Finding the biaxial strain in the (0001) plane at which AlP (NiAs type) reaches a target volume per atom

To locate the biaxial strain in the (0001) plane at which AlP (NiAs type) attains a volume per atom of 16.092 Å³ within 0.020 Å³, we performed PBEsol calculations in VASP at several settings. Runs are available at -0.5, 0, +0.5 and +1 % and at no other setting.

The first run, at 0 %, gives 15.892 Å³. As the current result is too low and stretching a crystal usually gives it more volume, the search continues on the side this indicates, with +0.5 %. That run gives 16.004 Å³.

The linear estimate from the last two runs places the target at roughly +0.89 %, so the next run is made at +1 %, the nearest setting available. It gives 16.105 Å³. The target of 16.092 Å³ is thus met within the tolerance, which concludes the search.